The target is a strain normal to the plane of 1.56 % for SrRuO3 (Pnma), with a tolerance of 0.30 %. The setting varied is biaxial strain in the (100) plane. Each run is a PBEsol calculation in VASP 6.6.1. Calculations can be run at -2.4, -1.2, +1.2 and +2.4 % and at no other settings.

Starting at +1.2 % gives a value of -1.39 %.

So far the result is too low. Since a crystal that is stretched in a plane usually gets thinner across it, the search moves to -1.2 %. The value there is 1.60 %.

This is within the tolerance of the target. The search ends.

By interpolation, exactly 1.56 % corresponds to about -1.17 %.